**A target elastic constant C44 among crystals of the CsCl type that contain aluminium**

Calculations with PET-OMat-S in UPET are used to find which of 11 crystals of the CsCl type that contain aluminium has an elastic constant C44 of 46.95 GPa, within 3.00 GPa. They are made for one candidate at a time. Earlier calculations give the volume per atom of every candidate. These values are collected in the following table.

```
candidate	volume per atom (Å³)
AlPd	14.6
AlNi	12.0
LaAl	27.5
AlRh	13.5
AlFe	11.9
AlPt	14.8
AlIr	13.7
AlRu	13.6
ScAl	19.3
AlCu	13.2
AlCo	11.6
```

Within crystals of the CsCl type that contain aluminium, earlier results show a larger volume per atom mostly paired with a lower elastic constant C44, and this is what guides the choice here.

We begin with ScAl and obtain 90.49 GPa. The result lies above the target. We therefore turn to a crystal with a larger volume per atom, namely LaAl (27.5 Å³), and obtain 46.87 GPa. This crystal is therefore the one we were looking for.